Using PBEsol+D3 in SIESTA 5.4.2, I look for the biaxial strain in the (11-20) plane at which the strain normal to the plane of InCuO2 (R-3m) equals -1.3 %, within 0.2 %. For this exercise, runs are possible at -1.6, -0.8, +0.8 and +1.6 % only.

At -0.8 %, the first result is 0.9 %. The current result is too high. I use the fact that a crystal that is stretched in a plane usually gets thinner across it to choose the side, and run +0.8 %. The result is -0.8 %. A straight line through the last two runs reaches the target at about +1.27 %. The nearest setting available is +1.6 %, and it gives -1.6 %. I have to stop without a setting that fits. +0.8 % and +1.6 % sit next to each other and bracket -1.3 %, but each result is outside the tolerance. Of the two, +1.6 % comes closest at -1.6 %. On a straight line between them, the target would be met at about +1.30 %.